It is to be determined at which strain along [0001] under uniaxial stress the uniaxial stress of ScFeGe (P-62m) is 1.299 GPa, with a tolerance of 0.100 GPa. CHGNet 0.3.0 calculations in the chgnet package are used for this. For this question, results can be obtained at -1.6, -0.8, +0.8 and +1.6 % only.

A first run was made at -1.6 %, giving -0.666 GPa. It is known that more stretching needs more tensile stress. As the current value is too low, +0.8 % is chosen for the next run, and a value of 0.840 GPa is obtained. The linear estimate based on the last two runs is about +1.53 %. Since +1.6 % is the nearest available setting, it was chosen, giving 1.352 GPa. The target is met at +1.6 %, with 1.352 GPa. In total, three runs were made.